Tuning the uniaxial stress of Bi3Se4Br (C2/m) by strain along [010] under uniaxial stress

The aim is to find the strain along [010] under uniaxial stress at which the uniaxial stress of Bi3Se4Br (C2/m) reaches 1.0 GPa, within 0.1 GPa. Calculations with PBEsol in VASP are used to answer this. Calculations are available only at -1.6, -0.8, +0.8 and +1.6 %, so the question can be answered only for these settings.

The first run, at +0.8 %, gives 0.5 GPa.
As the result is too low and more stretching needs more tensile stress, the search moves to +1.6 %. That run gives 1.0 GPa.
With this value inside the tolerance, no further runs are needed.